The goal here is to find, among 10 crystals of space group Fm-3m, a crystal with a mean nearest-neighbour distance of 2.17 Å, within 0.03 Å. Each candidate is calculated separately with MACE-MPA-0+D3(BJ) in MACE.

Before the search begins, the mean atomic mass is known for every candidate. The table lists these values.

<table>
<tr><th>candidate</th><th>mean atomic mass (u)</th></tr>
<tr><td>Ba2LiReO6</td><td>56</td></tr>
<tr><td>Ba2TiPbO6</td><td>63</td></tr>
<tr><td>Cs2InAgF6</td><td>60</td></tr>
<tr><td>Cs2SnI6</td><td>127</td></tr>
<tr><td>Sr2HfGeO6</td><td>52</td></tr>
<tr><td>K2SeBr6</td><td>71</td></tr>
<tr><td>Ca2OsH6</td><td>31</td></tr>
<tr><td>Ca2TiSnO6</td><td>34</td></tr>
<tr><td>Ba2TaAlO6</td><td>58</td></tr>
<tr><td>Ba2GdSbO6</td><td>65</td></tr>
</table>

We can narrow the search with a trend seen in earlier results for crystals of space group Fm-3m: those with a higher mean atomic mass mostly also have a larger mean nearest-neighbour distance.

A first calculation for Sr2HfGeO6 gives 2.10 Å. Since the result is below the target, we look for a higher mean atomic mass. Ba2LiReO6, at 56 u, gives 2.13 Å. Too low. The next choice is Cs2InAgF6, with a higher mean atomic mass of 60 u, and it yields 2.38 Å. Too high. The next choice is Ba2TaAlO6, with a lower mean atomic mass of 58 u, and it yields 2.15 Å. This crystal is the one we were looking for, so the search ends after four runs.